### Search among crystals that contain chlorine for a given band gap

Which of 12 crystals that contain chlorine has a band gap of 4.417 eV, within 0.200 eV? The band gap is calculated with MS2 in GPAW, one candidate at a time. All structures come from an earlier relaxation with r2SCAN.

The table lists the known mean atomic mass of every candidate.

| candidate | structure | mean atomic mass (u) |
|---|---|---|
| Na3ScCl4F2 | I4/mmm | 29 |
| Rb2SnCl6 | Fm-3m | 56 |
| CsLiAu2Cl6 | I-4m2 | 75 |
| Rb2WCl6 | Fm-3m | 63 |
| Cs2AgSbCl6 | Fm-3m | 71 |
| KClO3 | R3m | 25 |
| Na2LiScCl6 | Fm-3m | 31 |
| CsSnIBrCl | P4/mmm | 99 |
| CsAg2IBrCl | Amm2 | 98 |
| K2PtCl4 | P4/mmm | 59 |
| NaCl | rock salt | 29 |
| Tl2GeSnCl6 | Pm | 81 |

Among crystals that contain chlorine, a higher mean atomic mass has mostly gone with a smaller band gap in earlier results, and the search uses this as a guide. The calculation for Tl2GeSnCl6 comes first and yields 3.087 eV. To raise the result, a crystal with a lower mean atomic mass is taken: Rb2WCl6 (63 u). Its result is 0.000 eV. Against the rule of thumb, Rb2WCl6 moved the result away from the target. The mean atomic mass alone does not decide the outcome. Since the value lies below the target, KClO3 is chosen next for its lower mean atomic mass of 25 u. It yields 5.613 eV. By a linear estimate, the target lies at a mean atomic mass of about 33 u. The next candidate is Na2LiScCl6, nearest at 31 u, with a result of 4.324 eV. This is the crystal that was looked for, and the search stops here.